I looked for a crystal among 10 crystals with the antifluorite structure with an elastic constant C11 of 131.78 GPa within 4.00 GPa, calculating one candidate at a time with PET-MAD-S 1.6 in UPET. Below is the formation energy of each candidate, taken from earlier calculations.

```
candidate  formation energy (eV/atom)
Mg2Si                         −0.2075
Ga2Au                         −0.2404
Zn2Si                          0.1436
Mg2Sb                         −0.2775
Ga2Pt                         −0.6275
Ag2Pb                          0.3251
Zn2Ge                          0.0624
Al2Pd                         −0.6165
Be2C                          −0.3179
Zn2Sn                          0.1503
```

Among crystals with the antifluorite structure, a higher formation energy has mostly gone with a lower elastic constant C11 in earlier results. That guided the choice here.

First candidate: Zn2Sn, giving 65.63 GPa. Too low. I moved to a lower formation energy with Zn2Ge (0.0624 eV/atom), which gives 91.41 GPa. Since the value is too low, the next choice is Mg2Si, whose formation energy is lower at −0.2075 eV/atom. The result is 129.25 GPa. This is the crystal I was looking for, so the search ends here.